I want the pressure at which ZrNbSi2 (Pmmm) has a change in volume per atom of −6.159 %, to within 0.200 %. To find it, I run PET-OMAD-S calculations in UPET 0.3.1. The settings available to me are 2.5, 5, 7.5 and 10 GPa, and nothing in between.

A first run at 2.5 GPa yields −1.607 %. Starting from the extreme setting gave a value that is too high, so I move inward to 5 GPa. The result is −3.142 %. The straight line through the last two runs crosses the target at about 9.9 GPa. I therefore calculate at 10 GPa, the nearest setting, which yields −6.260 %. That is close enough to the target of −6.159 %, and I stop.